Among 11 crystals of three elements, which has a Young's modulus of 72 GPa, within 6 GPa? We calculate the Young's modulus for one candidate after another with CHGNet 0.3.0 in the chgnet package.

For each candidate, the mean nearest-neighbour distance from earlier calculations is:

```
candidate         structure  mean nearest-neighbour distance (Å)
SrCuO2               P4/mmm                                 2.14
WGeO5                  Pmma                                 1.91
BaCd2Sb2              P-3m1                                 3.08
Sc2Si2O7               C2/m                                 1.72
NdRh3B                Pm-3m                                 2.31
BaNbO3     cubic perovskite                                 2.25
Ga2MoO6            P4_2/mnm                                 1.96
Li2SnO2               P-3m1                                 2.10
CeRh3B                Pm-3m                                 2.30
Hf4CN3                Pm-3m                                 2.28
MgBe2As2              P-3m1                                 2.36
```

In earlier results for crystals of three elements, crystals with a larger mean nearest-neighbour distance mostly have a lower Young's modulus. This rule, which applies to crystals of three elements, directs the search.

The first run concerns Hf4CN3 and gives 181 GPa. The result exceeds the target. We therefore choose BaCd2Sb2, whose mean nearest-neighbour distance is larger (3.08 Å), and obtain 2 GPa. The result is below target, so a smaller mean nearest-neighbour distance is called for. MgBe2As2 has 2.36 Å and comes out at 36 GPa. The result falls short of the target. We therefore choose CeRh3B, whose mean nearest-neighbour distance is smaller (2.30 Å), and obtain 68 GPa. The result meets the target of 72 GPa, so this is the crystal that was looked for.